The search seeks, among 12 crystals that contain gallium, one with a band gap of 0.50 eV to within 0.10 eV, calculating each candidate in turn with PBE in CP2K. Structures had previously been relaxed with PBEsol.

The candidates, with their known mean atomic mass:

```
candidate   structure  mean atomic mass (u)
GaPt            P2_13                 132.4
AlGaInAs3          Cm                  72.7
AlGaSeS2           Cm                  48.0
YAl4GaN6           Cm                  29.2
Ga2In4Sb5N       P3m1                 101.8
ScGa3O6            R3                  35.0
Ga5Sb3As2         R3m                  86.4
TaGaO4       I4_1/amd                  52.4
Ga4In3Sb7         R3m                 105.4
Sc4ZnGa2Ru       R-3m                  60.7
Al2Ga3Sb5         R3m                  87.2
LuGa2BiO6      P4/mmm                  61.9
```

For crystals that contain gallium, earlier results indicate that the band gap mostly falls as the mean atomic mass rises: a higher mean atomic mass usually means a smaller band gap. This informs the selection.

1. The first candidate, Al2Ga3Sb5, gives a band gap of 0.33 eV.
2. Since the value is too low, Ga5Sb3As2 follows, with its lower mean atomic mass of 86.4 u. The result is 0.00 eV.
3. The value for Ga5Sb3As2 runs against the expected trend, and mean atomic mass alone does not determine the outcome. To raise the result, AlGaInAs3, with a lower mean atomic mass of 72.7 u, is calculated next: 0.55 eV.

This crystal is therefore the one sought, and the search ends.